# Which biaxial strain in the (001) plane brings the mean nearest-neighbour distance of MgZnCdO3 (Cm) to a set value?

For MgZnCdO3 (Cm), find the biaxial strain in the (001) plane that gives a mean nearest-neighbour distance of 2.0037 Å, to within 0.0004 Å. You compute each setting with r2SCAN in VASP. Only the settings 0, +0.5, +1 and +1.5 % are available for runs.

Run one uses 0 % and returns 2.0008 Å. So far the result is too low. We know that stretching a crystal usually moves its atoms apart. This tells us which side to search, and the next run uses +0.5 %, which gives 2.0037 Å. The value is within the tolerance, and the search ends after two runs.